# Adjusting the biaxial strain in the (100) plane to reach a required mean nearest-neighbour distance of Si2GeO6 (C222)

At which biaxial strain in the (100) plane does the mean nearest-neighbour distance of Si2GeO6 (C222) come to 1.634 Å, within 0.001 Å? This was determined from PBEsol calculations in Quantum ESPRESSO 7.5. Only a fixed set of settings can be used for the runs, namely -2, -1, 0, +1 and +2 %.

Starting at 0 %, the result is 1.630 Å. The value so far is too low. Since stretching a crystal usually moves its atoms apart, the next run uses +1 %, which gives 1.633 Å. The target of 1.634 Å is thus met within tolerance, and the search stops here.